Finding the share of Ca replaced by Mg that gives CaF2 (fluorite) a wanted volume per atom

We want the volume per atom of CaF2 (fluorite) to come to 13.8 Å³, within 0.2 Å³, by changing the share of Ca replaced by Mg. Calculations with PBE in ABINIT 10.8.3 show when it does. The choice is limited to 0, 25, 50, 75 and 100 %, the only settings at which runs can be made.

The first run, at 25 %, gives 13.0 Å³.

We are too low, and a single run says nothing about the direction. So we also run at 0 %, which gives 13.9 Å³.

That is close enough to 13.8 Å³, so we stop.

An interpolation between the runs puts exactly 13.8 Å³ at about 2.8 %.